### Locating the biaxial strain in the (010) plane that yields a desired density for SbI3Cl8 (P-1)

At which biaxial strain in the (010) plane does the density of SbI3Cl8 (P-1) reach 3.53 g/cm³, within 0.01 g/cm³? We answer this with PET-OMat-S+D3(BJ) calculations in UPET. Calculations are available only at -4.5, -3, -1.5 and 0 %.

Starting from −4.5 %, the calculation gives 3.58 g/cm³.

−3 % is chosen next because the value is too high and stretching a crystal usually lowers its density. This run gives 3.54 g/cm³.

This value falls inside the tolerance, which concludes the search.